Screening crystals that contain silver for a given minimum direct gap

The task is to find, among 10 crystals that contain silver, one with a minimum direct gap within 0.1 eV of 3.9 eV. Each candidate requires a separate HSE06@PBE calculation in GPAW. Crystal structures were relaxed beforehand with PBE.

The mean atomic mass of each candidate is already known and is listed below.

| candidate | structure | mean atomic mass (u) |
|---|---|---|
| K4NaAgCl6 | Cmmm | 41.7 |
| Rb5AgSe3 | P-62m | 85.8 |
| Li4InAg3S4 | P-43m | 49.5 |
| CsAgCl2 | Cmcm | 77.9 |
| LiTa2AgO6 | R3 | 57.3 |
| AgSbSe2 | P3m1 | 96.9 |
| Ba2AgSi3 | Fddd | 77.8 |
| TaNbAg2O6 | C2/c | 58.6 |
| AgTe | Pnma | 117.7 |
| HfAg2WS6 | R3 | 77.0 |

For crystals that contain silver, earlier results indicate that the minimum direct gap is mostly smaller where the mean atomic mass is higher. The search uses this as a guide. The first run, on K4NaAgCl6, yields 5.2 eV. Since the value lies above the target, LiTa2AgO6 is chosen for its higher mean atomic mass of 57.3 u. It yields 4.3 eV. From a straight line through the two latest results, the mean atomic mass sought is about 64.2 u, so TaNbAg2O6, whose mean atomic mass of 58.6 u is nearest among those remaining, is calculated next. It gives 3.9 eV. With this result the crystal matches the target of 3.9 eV within the tolerance, and the search stops.